**Tuning the density of states near the Fermi level of Nb (bcc) by varying the share of Nb replaced by Ta**

This search looked for the share of Nb replaced by Ta that gave Nb (bcc) a density of states near the Fermi level of 1.368 states/eV per atom, within 0.004 states/eV per atom. The density of states near the Fermi level was calculated with PBE, using GPAW. Calculations could be done only for the settings 0, 25, 50, 75 and 100 %, and no values between or beyond these were available.

At 0 %, the first calculation gave 1.400 states/eV per atom. With the first result too high at the outermost setting, only one direction was left to search. I then ran 50 %, and it gave 1.369 states/eV per atom. This was within the tolerance of the target, so the search ended.